The aim was to find the biaxial strain in its plane that brings the film height of In2SeS (single layer) to 5.20 Å, within 0.01 Å. The calculations used PBEsol in VASP. No setting other than -1.2, 0, +1.2 and +2.4 % is accessible to the calculations.

We started at 0 % and obtained 5.25 Å. The value was too high, but one run cannot show the direction. We therefore ran a second calculation at +2.4 % and obtained 5.15 Å. Drawing a straight line through the last two results gives about +1.2 % for the target. The closest setting available, +1.2 %, gave 5.20 Å. This lies within the tolerance of the target value. No further runs are needed.